We looked for the thickness of a film with (110) faces at which the electron affinity of HgSe (zinc blende) comes to 4.67 eV, allowing a tolerance of 0.04 eV. Each run used PBE in the unnamed plane-wave code. Calculations are available only at the following settings: 4.4, 6.6, 8.9 and 11.1 Å.

The search begins at 4.4 Å, which gives 4.28 eV.

The first run sat at one end of the available settings and its value came out too low. That leaves only the settings on one side, so the next run uses 6.6 Å, which gives 4.68 eV.

The search is finished: the result lies within the tolerance, reached in two runs.